Looking for the share of Te replaced by S that gives CdTe (zinc blende) the wanted volume per atom

Goal for CdTe (zinc blende): find the share of Te replaced by S at which its volume per atom reaches 25.9 Å³, within 0.5 Å³. We calculate this with PBE in SIESTA 5.4.2. The available settings are limited to 0, 25, 50, 75 and 100 %, and the answer must be sought among these.

The first run, at 25 %, gives 33.7 Å³.

That is too high, and one run doesn't show which way to go, so we tried 0 % next. It gives 36.4 Å³.

A straight line through the last two runs hits the target at about 97 %. The nearest available setting is 100 %, which gives 26.2 Å³.

That matches 25.9 Å³ within the tolerance. Search finished.